**Finding the pressure that gives Ba2TiTaO6 (Fm-3m) a wanted volume per atom**

Calculations with PBEsol in SIESTA 5.4.2 are used to determine the pressure at which the volume per atom of Ba2TiTaO6 (Fm-3m) comes to 12.905 Å³, within a tolerance of 0.020 Å³. The settings available for the runs are limited to 0, 1.5, 3 and 4.5 GPa.

The search opens with a run at 0 GPa, and the result is 13.126 Å³. The result up to this point is too high. It is known that pressure lowers the volume per atom, so the setting has to be shifted accordingly, and with 1.5 GPa the calculation gives 13.018 Å³.

A linear estimate from the last two runs places the target at roughly 3.1 GPa, so the next run is at the nearest available setting, 3 GPa. It gives 12.917 Å³. This lies within the tolerance of the target, so the search ends here.